Finding a target minimum direct gap among crystals of space group Pm

The task: find, among 12 crystals of space group Pm, one with a minimum direct gap of 0.637 eV, to within 0.100 eV. Each candidate is calculated separately with PBE in CP2K. Here is the mean nearest-neighbour distance for each candidate, taken from earlier calculations.

```
candidate    mean nearest-neighbour distance (Å)
ScAl2InN4                                  1.957
Sc2AlGaN4                                  1.977
YAl3N4                                     1.930
AlGaSb2N4                                  1.984
Sb2As2Te5Se                                2.850
Cd4SeS3                                    2.586
Ge2TeS                                     2.568
Si3Ge5                                     2.424
Hf2GeN4                                    1.959
ZrZnAl2N4                                  1.937
BaTiO3                                     2.068
Cd8Te5Se3                                  2.760
```

We use a trend from earlier results. In crystals of space group Pm, the minimum direct gap is mostly smaller when the mean nearest-neighbour distance is larger. We start with Si3Ge5. The result is 0.324 eV. This is too low. So the next crystal should have a smaller mean nearest-neighbour distance. We take AlGaSb2N4, with mean nearest-neighbour distance 1.984 Å. It gives 0.659 eV. So this is the crystal we were looking for.